A worked example: setting the mean nearest-neighbour distance of GeSn4Te3S2 (I4mm) through the pressure

The task is to find the pressure at which GeSn4Te3S2 (I4mm) has a mean nearest-neighbour distance of 2.8053 Å, allowing a deviation of 0.0005 Å. To do so, we perform calculations with r2SCAN in VASP. It should be kept in mind that runs are possible at 0, 0.5, 1 and 1.5 GPa and at no other settings.

To begin with, we try 0.5 GPa, and the result is 2.7976 Å.

We are below the target, and from one result we cannot yet tell the direction. We therefore calculate at 0 GPa as well, with the result 2.7945 Å.

A straight line through the last two results reaches the target at about 1.74 GPa. The nearest available setting is 1.5 GPa, which gives 2.8050 Å.

This is within the tolerance of the target, so the search ends here after three runs.